## Matching a wanted change in volume per atom within lutetium-doped crystals that contain oxygen

Which of 10 lutetium-doped crystals that contain oxygen has a change in volume per atom of 1.114 %, within 0.100 %? We answer this one candidate at a time. Each calculation uses r2SCAN in VASP.

The table gives the distance to the site's neighbours for each candidate. These values come from earlier calculations.

\begin{tabular}{lrrr}
\hline
candidate & crystal structure & defect & mean distance to neighbours (Å) \\
\hline
ZrO2 & P4\_2/nmc & Lu-doped, cell of 24 atoms & 2.2370 \\
ZrSiO4 & I4\_1/amd & Lu-doped, cell of 48 atoms & 2.2853 \\
YBiO4 & I4\_1/amd & Lu-doped, cell of 24 atoms & 2.3572 \\
La2O3 & Ia-3 & Lu-doped, cell of 40 atoms & 2.2900 \\
SrSiO3 & cubic perovskite & Lu-doped, cell of 40 atoms & 2.5306 \\
SrO & rock salt & Lu-doped, cell of 32 atoms & 2.3356 \\
Ba2HfO4 & I4/mmm & Lu-doped, cell of 35 atoms & 2.1719 \\
LaCeO2 & R-3m & Lu-doped, cell of 28 atoms & 2.3129 \\
Zr3GeO8 & I-42m & Lu-doped, cell of 24 atoms & 2.1748 \\
MgO2 & Pa-3 & Lu-doped, cell of 48 atoms & 2.2041 \\
\hline
\end{tabular}

Among lutetium-doped crystals that contain oxygen, a larger distance to the site's neighbours mostly goes with a smaller change in volume per atom. Earlier results show this. We use it to pick the next candidate.

The first calculation is for Lu-doped YBiO4. It yields -0.919 %. This is too low. So a crystal with a smaller distance to the site's neighbours comes next. That is Lu-doped ZrO2, with a distance to the site's neighbours of 2.2370 Å. It gives 1.048 %. This crystal fits. The search is complete after two runs.